## BaSnO3 (cubic perovskite) and the biaxial strain in the (111) plane needed for a target maximum zone-centre phonon frequency without LO shift

We look for the biaxial strain in the (111) plane that brings the maximum zone-centre phonon frequency without LO shift of BaSnO3 (cubic perovskite) to 677 cm⁻¹, within 5 cm⁻¹, using rigid-ion Morse calculations in LAMMPS 22 Jul 2025. Only the settings -3, -2, -1 and 0 % are available for calculation.

Starting at -2 %, we get 720 cm⁻¹. This exceeds the target. A second setting, -1 %, tells us more: it gives 693 cm⁻¹.

A straight line through the last two runs reaches the target at about -0.4 %. The nearest available setting is 0 %, and it gives 666 cm⁻¹. No setting meets the target. The neighbours -1 % and 0 % bracket 677 cm⁻¹, but both miss it by more than the tolerance allows. Of the two, 0 % comes closest with 666 cm⁻¹, and a straight line between them crosses the target near -0.4 %.